## Matching a required Debye temperature within crystals of four elements

Which of 12 crystals of four elements has a Debye temperature of 212.0 K, within 20.0 K? The Debye temperature is calculated with MACE-MPA-0 in MACE, one candidate at a time.

For each candidate, the mean nearest-neighbour distance from earlier calculations is given in the table below.

```
candidate    structure  mean nearest-neighbour distance (Å)
GaIn3Cd2O8        R-3m                                 2.13
LiCdPO4            I-4                                 1.72
Li4ZrTiO6           C2                                 2.03
Co2Pt2Si3Ge         Pm                                 2.37
MnAlIn2O6        P-3m1                                 1.98
ZrHf2SnO8         Immm                                 2.10
Cd3TeSeS          Imm2                                 2.68
LiGeNO          Pca2_1                                 1.83
Ge2Pb2Te3Se       Pmmm                                 3.08
Cs2Cd2I5Br      I4/mmm                                 3.21
Ni2Pd4Ge2Sn         Pm                                 2.49
La2AlBiO6          R-3                                 2.08
```

Among crystals of four elements, those with a larger mean nearest-neighbour distance have mostly been found to have a lower Debye temperature. The choice is guided accordingly. For Co2Pt2Si3Ge, the first candidate, a Debye temperature of 392.0 K is calculated. The value exceeds the target. Next, Ge2Pb2Te3Se is chosen for its larger mean nearest-neighbour distance (3.08 Å), and 198.1 K is obtained. The search is ended here, since this crystal is the one sought. It was found after two runs.